The task is to find a biaxial strain in the (100) plane for BaTiO3 (P4mm). At that biaxial strain in the (100) plane, the strain normal to the plane should be 0.41 %, within 0.07 %. Calculations with MACE-MPA-0 in MACE answer this. The settings at which a calculation may be performed are restricted to -1, -0.5, +0.5 and +1 %.

Start at +0.5 %. The result is −0.37 %.

So far the result was too low. It is known that a crystal that is stretched in a plane usually gets thinner across it. That pointed to −0.5 % as the next setting. The run gave 0.38 %.

This result is within the tolerance. In total the search used two runs.